Finding a crystal with a target longitudinal speed of sound among crystals that contain gallium

Among 10 crystals that contain gallium, I looked for one with a longitudinal speed of sound of 7.059 km/s (within 0.100 km/s), calculating candidates one by one with PBE in CP2K 2026.2. For each candidate, the volume per atom from earlier calculations is as follows.

```
candidate              volume per atom (Å³)
Hf2AlGa (Cmmm)                        18.67
SrLi3GaTe4 (P-43m)                    31.83
GaBP2 (P3m1)                          16.12
GaPO4 (I-4)                           15.54
Ga2AsP (R3m)                          22.45
ZnGaInTe4 (I-4)                       33.45
AlGaCu (half-Heusler)                 16.29
GaIn2AsN2 (Imm2)                      18.36
GaInSbAs (R3m)                        30.28
AlGaInN3 (Imm2)                       12.78
```

For crystals that contain gallium, previous results indicate that the volume per atom and the longitudinal speed of sound tend to move in opposite directions: where the volume per atom is larger, the longitudinal speed of sound is mostly lower. This informs the order of candidates. Starting with GaPO4, the result is 4.321 km/s. The value is too low. Moving to a smaller volume per atom, the next candidate was AlGaInN3, with 12.78 Å³, and it gave 7.001 km/s. This crystal is accordingly the one that was being looked for, and no further candidates need to be examined.